**Screening crystals of space group Pmn2_1 for a specified transverse speed of sound**

The question considered is which of 11 crystals of space group Pmn2_1 reaches a transverse speed of sound of 3.26 km/s, with a tolerance of 0.04 km/s. The transverse speed of sound is computed candidate by candidate, with MACE-MPA-0 in MACE.

The volume per atom of each candidate is known from earlier calculations and is listed below.

| candidate | volume per atom (Å³) |
|---|---|
| PtIrSi2 | 14.9 |
| NbIr2MoSi2 | 14.5 |
| TiWO5 | 13.7 |
| LaLu2AlO6 | 13.3 |
| IrRuSi2 | 14.0 |
| MnCo2WP2 | 11.6 |
| NiPtSiGe | 14.6 |
| NiRuSi2 | 13.1 |
| NiCuPdSn | 14.5 |
| PtIrSiGe | 15.5 |
| WSiC2 | 11.5 |

The search draws on a tendency seen in earlier results for crystals of space group Pmn2_1, where those with a larger volume per atom mostly have a lower transverse speed of sound.

The first calculation, for MnCo2WP2, yields 3.18 km/s.

Since the result is below target, WSiC2 is chosen for its smaller volume per atom of 11.5 Å³. It gives 3.24 km/s.

The result is close enough to 3.26 km/s, so this is the crystal that was looked for. The search took two runs.